## Finding the biaxial strain in the (001) plane that gives MgS (rock salt) the wanted volume per atom

Here we search for the biaxial strain in the (001) plane that gives MgS (rock salt) a volume per atom of 17.004 Å³, within 0.080 Å³. Each run is a calculation with PBEsol in VASP 6.6.1. For this question, the runs are limited to -3, -1.5, 0, +1.5 and +3 %. Other settings cannot be computed here.

We start at 0 % and get 17.358 Å³. Our result is too high, so we need to move the setting. We know that stretching a crystal usually gives it more volume. That points us to -1.5 %, which gives 16.980 Å³. Good, that lies within the tolerance of the target value. The search ends here. An interpolation between the runs puts the exact value of 17.004 Å³ at about -1.40 %.